We are looking for a crystal with a minimum direct gap of 4.247 eV, within 0.040 eV, among 11 crystals of space group P6_3mc. The minimum direct gap of each candidate is calculated with PBE+D3(BJ) in CP2K, one by one. Before these calculations, the structures had been relaxed with PBE.

Here is the known mean atomic mass for each candidate:

| candidate | mean atomic mass (u) |
|---|---|
| ZnS | 49 |
| K6HgTe4 | 86 |
| ZnTe | 96 |
| ZnSe | 72 |
| Li6MgO4 | 12 |
| Na6MgO4 | 21 |
| CdS | 72 |
| ZnO | 41 |
| K6MgTe4 | 70 |
| K6CdTe4 | 78 |
| K6ZnTe4 | 74 |

Earlier results for crystals of space group P6_3mc offer a useful guide: those with a higher mean atomic mass mostly have a smaller minimum direct gap.

1. The first candidate is K6ZnTe4, with a minimum direct gap of 1.588 eV.
2. The result is below the target, so we turn to a crystal with a lower mean atomic mass, namely Li6MgO4 (12 u), which gives 4.232 eV.

So this is the crystal we set out to find, and it took two runs to get there.